Out of 11 crystals that contain tungsten, I looked for one with an elastic constant C13 of 111.4 GPa, within 4.0 GPa. Each candidate was calculated in turn using GFN1-xTB in tblite.

For each of the candidates, the volume per atom is known from previous calculations. These values are given below.

```
candidate  structure  volume per atom (Å³)
Ru11W            R32                 14.31
WS2         P6_3/mmc                 17.08
V3WC4          P-3m1                  9.20
NbW2MoS8        P3m1                 17.00
HfW3S8         P-6m2                 18.09
ZrW3Se5S3       P3m1                 19.25
NbWMo2S8       P-6m2                 17.16
TaW2MoS8        P3m1                 17.12
LiW3S6         P-3m1                 15.59
NbW2MoS8       P-6m2                 17.02
WSeS          P6_3mc                 17.76
```

For crystals that contain tungsten, earlier results suggest that a larger volume per atom usually goes with a lower elastic constant C13. This trend helped to decide which candidate to try next. The search started with HfW3S8, giving an elastic constant C13 of 15.2 GPa. The result falls short of the target, so Ru11W was chosen for its smaller volume per atom (14.31 Å³). It gives 111.1 GPa. This is within the tolerance, so this crystal is the one that was being looked for.